Using PBEsol in GPAW, we go through 10 crystals that contain arsenic one by one, looking for an effective electron mass of 0.102 mₑ within 0.020 mₑ. We took structures that had already been relaxed with PBE. Earlier calculations give the band gap of each candidate, listed below.

| candidate | band gap (eV) |
|---|---|
| Ba2NaLiAs2 (P-62m) | 0.629 |
| Al3BiAs2O12 (C2) | 1.813 |
| Al2In2AsP3 (Cm) | 0.919 |
| Ga4AsP3 (Cm) | 1.132 |
| Al3As2P (P3m1) | 1.277 |
| GaAsO4 (P3_121) | 3.046 |
| In2AsPO8 (C2) | 2.147 |
| Al3Ga2Sb2As3 (Cm) | 0.412 |
| GaBSbAs (R3m) | 0.631 |
| Ga2AsP (R3m) | 0.715 |

For crystals that contain arsenic, earlier calculations suggest that the band gap and the effective electron mass tend to rise together: a larger band gap mostly means a larger effective electron mass. That guides which candidate to try. To start, we calculate Ga2AsP and get 0.056 mₑ. Too low a value calls for a larger band gap. The candidate Al2In2AsP3, with 0.919 eV, is calculated next and gives 0.091 mₑ. With that, the crystal we were after is found, after two runs.